Here the question is at which biaxial strain in the (0001) plane the band gap of YAlO3 (R-3c) comes to 6.41 eV (within 0.03 eV). Calculations with HSE06@PBE in GPAW provide the answer. We used structures that had previously been relaxed with PBE. Runs are available at -1.5, 0, +1.5 and +3 % and at no other settings.

At 0 %, the starting point, the result is 6.97 eV.

The value lies above the target. With only one point we cannot tell the direction, so we tried -1.5 % next and obtained 7.04 eV.

This was a step in the wrong direction. Going to the other side instead, at +1.5 %, gives 6.77 eV.

Since the previous step had not gone far enough, we moved further in the same direction, to +3 %, which gives 6.43 eV.

The result falls within the tolerance, so this setting is the one we keep.